Using PBE in CP2K, the strain along a shortest lattice vector under uniaxial stress is varied until the band gap of As4P3Br3 (single layer) lies within 0.02 eV of 0.99 eV. The available settings were limited to -2.4, -1.2, 0, +1.2 and +2.4 %.

Starting at −1.2 %, the calculation gives 0.93 eV. This is too low, and one run does not show which way to go, so a second run is made at 0 %. It gives 0.85 eV.

Linear estimation from the last two runs gives about −2.1 %. At −2.4 %, the closest setting available, the result is 0.99 eV. Here the target of 0.99 eV is met within the tolerance, after three runs in total.

The complete set of runs, in the order in which they were made, is given in the table below.

```
strain (%)  band gap (eV)
−1.2                 0.93
0                    0.85
−2.4                 0.99
```